Determination of the strain along [0001] under uniaxial stress yielding a specified band gap for ZnCO3 (R-3c)

For ZnCO3 (R-3c), the strain along [0001] under uniaxial stress that brings the band gap to 3.73 eV within 0.01 eV was sought through calculations with PBEsol in VASP 6.6.1. Calculations can be performed only at the following settings: -3.6, -2.4, -1.2 and 0 %.

At 0 %, the first calculation yielded 3.61 eV. Since the first run, at the outermost setting, gave too low a value, only one direction was left open. Accordingly, -1.2 % was examined next, and 3.65 eV was obtained.

A straight line through the last two runs reaches the target at about -3.6 %. The nearest available setting, -3.6 %, gave 3.72 eV. This lies within the tolerance, and the search was ended after three runs.